Which of these 15 crystals that contain mercury has a band gap of 0.528 eV, give or take 0.040 eV? One candidate at a time, PBEsol calculations in VASP 6.6.1 answer that. Here is the formation energy for each candidate, taken from earlier calculations:

| candidate | formation energy (eV/atom) |
|---|---|
| Cd10Hg2Te10SeS (P1) | −0.3559 |
| HgSnPbS3 (P3m1) | −0.3464 |
| Mg2Cd3Hg3O8 (Pm) | −1.1203 |
| Hg2SnPb (Cmmm) | 0.0038 |
| Cu3Hg3P4 (P-43m) | 0.2231 |
| Cu2HgSiS4 (Pmn2_1) | −0.4400 |
| Mg4Zn2CdHgS8 (Cm) | −0.9954 |
| NiHg (P4/mmm) | 0.1256 |
| Cu2HgSiTe3Se (Cm) | −0.1268 |
| Hg4Te2SeS (P-42m) | −0.1448 |
| Li4HgRh2Pb (R3m) | −0.2585 |
| Mg2HgS3 (P3m1) | −0.9926 |
| ZnCdHgTe3 (Imm2) | −0.2949 |
| Zn3HgTe4 (R3m) | −0.3180 |
| Cd2HgS3 (Cmc2_1) | −0.4688 |

To pick the next candidate, it helps that earlier results for crystals that contain mercury show the band gap mostly falling as the formation energy rises: a higher formation energy tends to mean a smaller band gap. I began with Mg4Zn2CdHgS8 and got a band gap of 1.562 eV. Too high. Moving to a higher formation energy, the next candidate is Hg4Te2SeS at −0.1448 eV/atom, giving 0.000 eV. The last two results, joined by a straight line, reach the target at a formation energy of about −0.4323 eV/atom. So next is Cu2HgSiS4, with −0.4400 eV/atom, giving 0.524 eV. It falls within the tolerance, so the crystal has been found.